Calculations with r2SCAN in VASP determine at which pressure the density of NbPbNO2 (P4/mmm) comes to 8.70 g/cm³ within 0.02 g/cm³. The available settings are limited to 0, 3, 6 and 12 GPa.

We start at 0 GPa and obtain 8.59 g/cm³. So far the result is too low. From physics, pressure raises the density. This points to 3 GPa, and the run gives 8.71 g/cm³. This lies within the tolerance of the target, and the search ends here. An interpolation between the runs places exactly 8.70 g/cm³ at about 2.75 GPa.